Which of 13 crystals of space group Pbcn gives a formation energy of -2.8317 eV/atom? We accept results within 0.1000 eV/atom. Calculations use PBEsol in Quantum ESPRESSO 7.5, one candidate at a time.

The table below gives the known mean atomic mass of each candidate.

| candidate | mean atomic mass (u) |
|---|---|
| Ir2Se3 | 124.27 |
| TiO2 | 26.62 |
| W2C | 126.56 |
| MgNb2O6 | 34.01 |
| Mo2C | 67.97 |
| Ga2O3 | 37.49 |
| Al2O3 | 20.39 |
| ZrO2 | 41.07 |
| Ta2B | 124.24 |
| CaCl2 | 36.99 |
| SnO2 | 50.24 |
| CrO2 | 28.00 |
| In2O3 | 55.53 |

We pick candidates using earlier results for crystals of space group Pbcn. In that group, mean atomic masses and formation energies mostly rise together. The first candidate is SnO2. Its formation energy comes out as -1.7373 eV/atom. This is too high. So we pick a crystal with a lower mean atomic mass: Al2O3, at 20.39 u. It gives -3.0211 eV/atom. A straight line through the last two results puts the target at a mean atomic mass of about 24.79 u. Of the remaining candidates, TiO2 comes nearest (26.62 u). It gives -3.1435 eV/atom. The rule of thumb fails for TiO2. Its result moved away from the target, so the mean atomic mass is not the whole story. Since the value is too low, we look for a higher mean atomic mass. CaCl2 has 36.99 u. It gives -2.4683 eV/atom. From a linear estimate, the target sits at a mean atomic mass of about 31.41 u. MgNb2O6 (34.01 u) is the closest candidate left. We get -2.8209 eV/atom. This crystal matches the target within the tolerance. The search is done.